At which biaxial strain in the (110) plane does SrTiO3 (P4/mbm) have a volume per atom of 11.27 Å³? A deviation of up to 0.03 Å³ is accepted. The search uses PET-OMAD-S+D3(BJ) calculations run in UPET. The set of accessible settings is limited to -1.6, -0.8, 0, +0.8 and +1.6 %.

The first setting is 0 %. It yields 11.53 Å³.

Status: the value is too high. Known relation: stretching a crystal usually gives it more volume. Next setting: -1.6 %. Result: 11.27 Å³. This matches the target of 11.27 Å³ closely enough. The search ends.